Searching crystals of space group P3m1 for a target minimum direct gap

The target is a minimum direct gap of 1.4 eV, within 0.1 eV. There are 14 crystals of space group P3m1 to choose from. Candidates are calculated one by one, using WC in FLEUR MaX-R8.1. The crystal structures were relaxed beforehand with PBEsol. The table lists the mean atomic mass of each candidate. These values are already known.

```
candidate   mean atomic mass (u)
ScGaInN3                    45.3
Al3AsP2                     36.3
SrHfS3                      72.5
MgCdHgS3                    72.2
Ga3InAsP3                   61.5
MgCd2SeS2                   65.4
ScAl2GaN4                   28.1
HgPbSe2                    141.4
AlGa2AsP2                   50.5
MgZn3Se2S2                  55.3
MgHgSe2                     95.7
ZnCd2S3                     64.4
Ca2PCl                      36.6
Zn2TeSe                     84.3
```

The choice is guided by earlier results. In crystals of space group P3m1, the mean atomic mass and the minimum direct gap mostly move in opposite directions. A higher mean atomic mass points to a smaller minimum direct gap. The first candidate is HgPbSe2. Its minimum direct gap comes out at 0.5 eV. Too low. The next candidate needs a lower mean atomic mass. That is MgHgSe2, at 95.7 u. Its result is 0.2 eV. Against the rule of thumb, MgHgSe2 moved the result away from the target. The mean atomic mass is not the only factor. The search continues. Since the value falls short of the target, AlGa2AsP2 follows, with a lower mean atomic mass of 50.5 u. It yields 1.4 eV. The value lies within the tolerance. The crystal we wanted has been found.